## Adjusting the minimum direct gap of AlSb (wurtzite) by varying the biaxial strain in the (0001) plane

Here the aim is to adjust the biaxial strain in the (0001) plane until the minimum direct gap of AlSb (wurtzite) comes within 0.02 eV of 0.84 eV. Each run is a calculation with optB88-vdW in CP2K. In the present case, a calculation can be run at 0, +0.75, +1.5 and +2.25 % only.

The first run, at 0 %, gives 1.06 eV. Since the first run sat at the edge of the available settings and its value was too high, the remaining settings all lie on one side. Of these, +0.75 % is tried next and gives 0.95 eV.

The last two runs define a straight line, which crosses the target at approximately +1.50 %. At the nearest available setting, +1.5 %, we obtain 0.84 eV. With this result the target is met within the tolerance. In total the search required three runs.